Finding a crystal with a given longitudinal speed of sound among crystals that contain palladium

Which of 16 crystals that contain palladium has a longitudinal speed of sound of 5.9 km/s, within 0.1 km/s? To answer this, the longitudinal speed of sound of one candidate after another is calculated with PBEsol in the unnamed code. Earlier calculations provide the mean nearest-neighbour distance for every candidate. These values are collected in the following table.

```json
[
  {"candidate": "VPdPt (Pmmm)", "mean nearest-neighbour distance (Å)": 2.67},
  {"candidate": "In2AuPd2 (P3m1)", "mean nearest-neighbour distance (Å)": 2.67},
  {"candidate": "Pd3Se2 (R32)", "mean nearest-neighbour distance (Å)": 2.51},
  {"candidate": "PdRuGe (half-Heusler)", "mean nearest-neighbour distance (Å)": 2.48},
  {"candidate": "SrPdGe3 (I4mm)", "mean nearest-neighbour distance (Å)": 2.65},
  {"candidate": "InAuPdSb (P3m1)", "mean nearest-neighbour distance (Å)": 2.74},
  {"candidate": "Ni2Pd2SiGe (P4mm)", "mean nearest-neighbour distance (Å)": 2.34},
  {"candidate": "Ti2TaPd3Ge3 (Amm2)", "mean nearest-neighbour distance (Å)": 2.54},
  {"candidate": "PdW2B2 (Immm)", "mean nearest-neighbour distance (Å)": 2.07},
  {"candidate": "V3Pd2 (I4/mmm)", "mean nearest-neighbour distance (Å)": 2.55},
  {"candidate": "Pd4W (I4/m)", "mean nearest-neighbour distance (Å)": 2.70},
  {"candidate": "CrPdPt3 (Cm)", "mean nearest-neighbour distance (Å)": 2.69},
  {"candidate": "CaPd (CsCl type)", "mean nearest-neighbour distance (Å)": 3.00},
  {"candidate": "Pd5Pt3 (R-3m)", "mean nearest-neighbour distance (Å)": 2.75},
  {"candidate": "PdGe (Pnma)", "mean nearest-neighbour distance (Å)": 2.48},
  {"candidate": "NiPdSiGe (Pmc2_1)", "mean nearest-neighbour distance (Å)": 2.36}
]
```

Among crystals that contain palladium, a larger mean nearest-neighbour distance has mostly gone together with a lower longitudinal speed of sound in earlier results, and the search uses this as a guide.

For PdGe, the first candidate, the result is 4.8 km/s. The result lies below the target, so the next choice is PdW2B2, with a smaller mean nearest-neighbour distance of 2.07 Å. This gives 5.9 km/s. Its result matches the target of 5.9 km/s within the tolerance, so the search stops after two runs with this crystal.